We want the strain along [110] under uniaxial stress at which TaSiGe (I4mm) has a uniaxial stress of 3.2 GPa, give or take 0.7 GPa. To find it we run PBE calculations with Quantum ESPRESSO 7.5. We're limited here, because the only settings available for a run are -2, -1, +1 and +2 %.

The first run is at -2 %, and it comes out at -7.5 GPa.

The value so far is too low, and since more stretching needs more tensile stress, the next setting to try is +1 %, which gives 3.4 GPa. That result is within the tolerance, and the search ends.